# Identifying a crystal with a specified Young's modulus among crystals of space group P4/mmm that contain nickel

The aim was to find which of 12 crystals of space group P4/mmm that contain nickel has a Young's modulus of 198.14 GPa, within 2.00 GPa. Candidates were calculated one after another using MEAM in LAMMPS.

The following table reports, for each candidate, the volume per atom obtained in earlier calculations.

```
candidate   volume per atom (Å³)
Fe7Co4Ni3                 11.579
MnFe2Ni3                  11.564
Fe3Co2Ni                  11.610
CoNi                      11.014
AlNi                      11.907
Fe8Co7Ni                  11.654
MnFe3Ni12                 11.243
CrFe2CoNi8                11.196
MnFe2Ni9                  11.251
Fe3CoNi2                  11.470
MnFeCoNi5                 11.287
MnFe2CoNi8                11.241
```

For crystals of space group P4/mmm that contain nickel, earlier results indicate that the Young's modulus is mostly lower where the volume per atom is larger. The choice of candidates follows this trend. The first candidate was Fe3Co2Ni, with a Young's modulus of 177.92 GPa. The value was too low. The next candidate, Fe3CoNi2, has a smaller volume per atom of 11.470 Å³, and it gave 177.50 GPa. With Fe3CoNi2, the result moved away from the target. This shows that the volume per atom is not the whole story. To raise the result, the next candidate needed a smaller volume per atom. MnFeCoNi5, with 11.287 Å³, gave 198.45 GPa. It is therefore the crystal that was looked for. The search required three runs.